**A screen of crystals of space group Fd-3m for a desired minimum direct gap**

Which of 9 crystals of space group Fd-3m reaches a minimum direct gap of 5.70 eV, within 0.20 eV? To answer this, the minimum direct gap is calculated with r2SCAN in GPAW 26.7.0, one candidate after another.

The mean atomic mass of each candidate is already known and is listed in the table below.

```
candidate	mean atomic mass (u)
RbAlO2	36.11
SiO2	20.03
Sn3N4	58.88
KAlO2	24.52
SnSe2	92.22
Si3N4	20.04
Cu2O	47.70
Ge3N4	39.13
GeO2	34.88
```

Previous results for crystals of space group Fd-3m suggest an opposing trend: where the mean atomic mass is higher, the minimum direct gap is mostly smaller, and the search draws on this.

The first candidate is Cu2O, and its minimum direct gap is calculated to be 1.26 eV.

Since this is too low, a crystal with a lower mean atomic mass is taken next: SiO2, with a mean atomic mass of 20.03 u, which gives 6.05 eV.

The last two results, joined by a straight line, point to a mean atomic mass of about 22.05 u. The search therefore continues with Si3N4, whose mean atomic mass of 20.04 u is the closest among those left, and obtains 4.08 eV.

After three runs, the search ends without a match. Taken together with the rule that guided the selection, the results so far place the wanted crystal at a mean atomic mass between 20.03 u and 20.04 u, yet none of the candidates still untried falls within that interval. The closest result obtained was that of SiO2, at 6.05 eV.